The search covers 11 crystals of two elements. The target is a minimum direct gap of 2.3 eV with a tolerance of 0.3 eV, and each candidate is calculated singly with PBEsol+D3(BJ) in GPAW 26.7.0. The crystal structures were relaxed beforehand with PBEsol.

The mean atomic mass of each candidate needs no new calculation. It is given in the table below.

| candidate | structure | mean atomic mass (u) |
|---|---|---|
| Ge3N4 | P6_3/m | 39.13 |
| BeO | wurtzite | 12.51 |
| NaN3 | C2/m | 16.25 |
| CdSe | zinc blende | 95.69 |
| SiO2 | P1 | 20.03 |
| ZnSe | zinc blende | 72.18 |
| CdTe | zinc blende | 120.00 |
| AlN | zinc blende | 20.49 |
| La2O3 | P-3m1 | 65.16 |
| K2S3 | Cmc2_1 | 34.88 |
| BeO | P4_2/mnm | 12.51 |

Among crystals of two elements, a higher mean atomic mass mostly goes with a smaller value of the minimum direct gap, according to earlier results. The search uses this relation.

First, CdSe is examined. Its minimum direct gap is 0.5 eV. Since the result is too low, a candidate with a lower mean atomic mass is chosen. ZnSe has a mean atomic mass of 72.18 u and gives 1.3 eV. Fitting a straight line through the last two results points to a mean atomic mass of about 42.79 u. Ge3N4 is the closest candidate left, at 39.13 u, and gives 2.1 eV. This is the crystal that was looked for. No further candidate needs to be examined.